### A target transverse speed of sound among crystals of space group R-3m

Which of 11 crystals of space group R-3m has a transverse speed of sound of 4.43 km/s, within 0.10 km/s, is determined by calculating the transverse speed of sound for one candidate at a time with LDA in the unnamed code. The mean atomic mass is already known for each candidate and is listed below.

| candidate | mean atomic mass (u) |
|---|---|
| LiCoO2 | 24 |
| Ag2BrCl | 83 |
| Tl4C3 | 122 |
| Sc3In2N5 | 43 |
| Sc4C3 | 31 |
| LaCo2Ge | 82 |
| Y2ScInN4 | 49 |
| Ge2SeS3 | 53 |
| Na2BrCl | 40 |
| NaCoO2 | 28 |
| Ge3SnSe2S6 | 57 |

For crystals of space group R-3m, earlier results indicate that the transverse speed of sound is mostly lower where the mean atomic mass is higher. Candidates are chosen accordingly.

The transverse speed of sound of Y2ScInN4, taken first, comes out as 4.23 km/s. With the result too low, Sc3In2N5 is calculated next, as its mean atomic mass of 43 u is lower. The value obtained is 4.46 km/s. This crystal is therefore the one sought, and the search ends after two runs.